Which of the crystals that contain zinc has the wanted band gap?

I searched 14 crystals that contain zinc for one with a band gap of 2.2 eV, allowing 0.1 eV either way. The band gap of each candidate came from a separate PBE calculation in GPAW 26.7.0. For the crystal structures, a relaxation with another method, r2SCAN, was done first. Before starting, we already had the mean atomic mass for all candidates, given in the following table.

```json
[
  {"candidate": "MgTi2ZnO6 (C2/c)", "mean atomic mass (u)": 28.14},
  {"candidate": "YZnSiN3 (Cc)", "mean atomic mass (u)": 37.40},
  {"candidate": "ZnCd4Se2S3 (Imm2)", "mean atomic mass (u)": 76.91},
  {"candidate": "CaZn2Sb2 (P-3m1)", "mean atomic mass (u)": 82.87},
  {"candidate": "TiZnO3 (cubic perovskite)", "mean atomic mass (u)": 32.25},
  {"candidate": "MgZnO2 (C2/m)", "mean atomic mass (u)": 30.42},
  {"candidate": "CdZnS2 (Ima2)", "mean atomic mass (u)": 60.48},
  {"candidate": "SrZn2Ge2 (I4/mmm)", "mean atomic mass (u)": 72.73},
  {"candidate": "Zn3CdO4 (I-42m)", "mean atomic mass (u)": 46.57},
  {"candidate": "Zn2BeCdTe2Se2 (Cmm2)", "mean atomic mass (u)": 83.17},
  {"candidate": "ZnPbTe2 (R-3m)", "mean atomic mass (u)": 131.94},
  {"candidate": "Zn3CdTe2S2 (Cmm2)", "mean atomic mass (u)": 78.48},
  {"candidate": "Zn6Te5Se (C2)", "mean atomic mass (u)": 92.44},
  {"candidate": "ZnInSiN3 (Cc)", "mean atomic mass (u)": 41.72}
]
```

For crystals that contain zinc, earlier results suggest a trend: the mean atomic mass and the band gap tend to move in opposite directions, so those with a higher mean atomic mass mostly have a smaller band gap. This guides which one to pick.

The first candidate is Zn3CdTe2S2, and its band gap comes out at 0.7 eV. Since the value falls short, the next candidate is YZnSiN3, whose mean atomic mass of 37.40 u is lower. The result is 2.2 eV. That is close enough to 2.2 eV, so the search stops with this crystal.